We want to find the share of In replaced by Al at which AgInTe2 (I-42d) has a lattice parameter c of 13.0045 Å, to within 0.0400 Å, using PBE calculations in VASP 6.6.1. Calculations are available only at the following settings: 0, 25, 50, 75 and 100 %.

The search opens with a run at 75 %, which gives 12.4192 Å. Since the result is too low and one point says nothing about the trend, we add a run at 25 %. It gives 12.7951 Å. We are closer but not there yet, so the next run goes further, to 0 %. It yields 12.9807 Å. With that, the target is met within the tolerance, and the search ends.